## Tuning the density of MgGeO3 (R-3) by pressure

Aim: find the pressure at which MgGeO3 (R-3) has a density of 5.126 g/cm³, within 0.020 g/cm³. The runs use PBEsol in VASP. Only 0, 4, 8 and 12 GPa are on offer as run settings.

The first run, at 0 GPa, gives 4.923 g/cm³. Current result too low. Physically, pressure raises the density. That points towards 4 GPa, which returns 5.030 g/cm³.

On a straight line through the last two results, the target would lie at about 7.6 GPa. The nearest setting to hand is 8 GPa. It gives 5.131 g/cm³. That is near enough to 5.126 g/cm³. Search finished after three runs.